## On the biaxial strain in the (001) plane at which Ba2NbFeO6 (P4/mmm) attains a prescribed mean nearest-neighbour distance

Calculations with GPAW, using PBEsol, are employed to determine the biaxial strain in the (001) plane at which the mean nearest-neighbour distance of Ba2NbFeO6 (P4/mmm) equals 2.145 Å to within 0.003 Å. Calculations are, however, available only at -3, -1.5, 0, +1.5 and +3 %, so the answer must be drawn from these settings alone.

The calculation at 0 % returns 2.135 Å. It is known that stretching a crystal usually moves its atoms apart. As the result obtained so far is too low, the search moves accordingly to +1.5 %, where the value is 2.147 Å. After two runs, the setting +1.5 % yields 2.147 Å, which satisfies the target of 2.145 Å. Interpolation indicates that exactly 2.145 Å lies at about +1.25 %.